Exercise: at which number of layers does the minimum direct gap of AsI3 (P-31m) reach 2.004 eV, within 0.010 eV? We answer this with calculations using PBE+D3(BJ) in CP2K 2026.2. Calculations are available only at 1, 2, 3 and 4 layers.

First, a run at 1 layer. This gives 2.241 eV. Step 2. The value from the first run is too high. That run used an end setting, so all remaining settings lie on one side of it. We take 2 layers next. The result is 2.113 eV. The direction was right. The step was too small. A run at 3 layers gives 2.007 eV. The result lies within the tolerance. We are done after three runs.